**Selecting from crystals of space group Pbam by formation energy**

Exercise: which of 17 crystals of space group Pbam has a formation energy of −2.96 eV/atom, within 0.10 eV/atom? The formation energy is calculated one candidate at a time with PBE+U in VASP.

Each candidate's mean atomic mass, known in advance, is given below.

| candidate | mean atomic mass (u) |
|---|---|
| GdRuB4 | 50.3 |
| Mg2MnO4 | 23.9 |
| GdRuC4 | 51.1 |
| Y2Ga2Ni2O9 | 38.6 |
| Sr2Ni2O5 | 41.4 |
| V2Al4O9 | 23.6 |
| RbCrOF3 | 35.1 |
| Eu4BC4 | 74.1 |
| KCrOF3 | 27.3 |
| Al2Fe2As2O9 | 30.6 |
| Ga4Ni2O9 | 36.0 |
| V2In4O9 | 47.0 |
| Al2Fe2Sb2O9 | 36.9 |
| Mn2Ga4O9 | 35.5 |
| Lu2Mn2Ga2O9 | 49.6 |
| Al2Fe2Bi2O9 | 48.5 |
| V2NiPtO6 | 45.2 |

Among crystals of space group Pbam, a higher mean atomic mass mostly goes with a higher formation energy, according to earlier results. The search uses this rule.

1. The first candidate is Ga4Ni2O9. Its formation energy comes out as −1.64 eV/atom.
2. The value exceeds the target, so the choice moves to a lower mean atomic mass. Mg2MnO4 (23.9 u) gives −2.56 eV/atom.
3. The result exceeds the target. We therefore choose V2Al4O9, whose mean atomic mass is lower (23.6 u), and obtain −2.95 eV/atom.

The search therefore ends with this crystal.